Finding the pressure that gives Hf2TiRuN4 (Pmmm) a target density

At which pressure does the density of Hf2TiRuN4 (Pmmm) come to 10.98 g/cm³, within 0.01 g/cm³? Calculations with PBE in VASP answer this. No values are stored for settings other than 0, 2, 4 and 6 GPa.

At 2 GPa, the starting run gives 10.84 g/cm³. The value so far is too low. Since pressure raises the density, the next run uses 4 GPa, which gives 10.91 g/cm³. By a linear estimate from the last two runs, the target lies at about 6.0 GPa. Running at 6 GPa, the nearest available setting, gives 10.99 g/cm³. With the target of 10.98 g/cm³ met within the tolerance, the search ends.